The task is to find, among 13 crystals of space group P6/mmm, one with a density of 9.40 g/cm³, give or take 0.60 g/cm³. Each candidate is calculated in turn with r2SCAN in the unnamed code. Each candidate comes with a known mean atomic mass:

```
candidate  mean atomic mass (u)
Re                        186.2
Br                         79.9
W                         183.8
MgB2                       15.3
Ni                         58.7
TaN                        97.5
K                          39.1
ZnS                        48.7
CoSn                       88.8
Os2C                      130.8
Zr                         91.2
Sc                         45.0
TiH                        24.4
```

The choice of candidates draws on a trend seen in crystals of space group P6/mmm. There, a higher mean atomic mass mostly goes with a higher density.

The first calculation is for TiH. It yields 4.34 g/cm³. The result falls short. We turn to a crystal with a higher mean atomic mass: Ni, at 58.7 u. Its result is 9.10 g/cm³. It lies within the tolerance, so this is the crystal that was sought. The search took two runs.